Our question is at what share of Ta replaced by V the lattice parameter b of Ta2O5 (C2/c) reaches 4.782 Å, allowing a tolerance of 0.010 Å. To answer it, we run calculations with PET-OMat-S+D3(BJ) in UPET. Only 0, 25, 50, 75 and 100 % are available as settings for the runs, and any answer must be chosen from among them.

To get started, we calculate at 75 % and obtain 4.737 Å. The value falls short of the target, but we need a second point to see the trend. At 50 % we obtain 4.789 Å. The result lies within the tolerance, which means the search is finished. Reaching 4.782 Å took two runs.